Goal: find the biaxial strain in the (11-20) plane that brings the in-plane stress of BN (wurtzite) to 8.838 GPa, give or take 2.000 GPa. Method: PBEsol, code: VASP 6.6.1. Calculations can be done at -1.6, -0.8, +0.8 and +1.6 %, and at no other setting.

Our first setting is +1.6 %. It gives 15.638 GPa. The value so far is too high. Since more stretching needs more tensile stress, the next setting to try is −0.8 %, which gives −8.593 GPa.

From the last two runs, a straight line predicts the target at roughly +0.93 %. The nearest setting on offer is +0.8 %. It yields 8.067 GPa. The result lies within the tolerance, and we stop the search at this point.